This search covers 15 crystals that contain niobium and looks for a formation energy of 0.449 eV/atom within 0.100 eV/atom, using PBEsol as implemented in SIESTA 5.4.2 for one candidate after another.

From earlier calculations we already know the mean nearest-neighbour distance of every candidate. Here they are:

| candidate | mean nearest-neighbour distance (Å) |
|---|---|
| TiNbMo2 (Heusler) | 2.74 |
| TaNbBi2 (C2) | 2.87 |
| Ba2ScNbO6 (Pmm2) | 2.15 |
| Nb3Au2 (I4/mmm) | 2.82 |
| Nb6PdPt (P4/mmm) | 2.80 |
| TiNbAl4CuRu (P-4m2) | 2.71 |
| Nb3MoN4 (Pm-3m) | 2.19 |
| K2NaNb3Se9 (P3m1) | 2.63 |
| Li2TaNbO6 (P4/m) | 2.05 |
| Ta2NbC3 (I4/mmm) | 2.21 |
| NbNO (C2/m) | 1.94 |
| NbInO4 (Cmmm) | 2.01 |
| Zr3TiNb2N6 (C2/m) | 2.20 |
| TaNb2WP4 (Amm2) | 2.49 |
| K2TaNbO6 (R3m) | 2.12 |

Among crystals that contain niobium, a larger mean nearest-neighbour distance mostly goes with a higher formation energy, according to earlier results. This tells us where to look first. For TaNb2WP4, the first candidate, the formation energy is -0.943 eV/atom. That is too low, so next we take a crystal with a larger mean nearest-neighbour distance: TaNbBi2, whose mean nearest-neighbour distance is 2.87 Å. It gives 0.450 eV/atom. That is close enough to 0.449 eV/atom, and this crystal is the one we were after.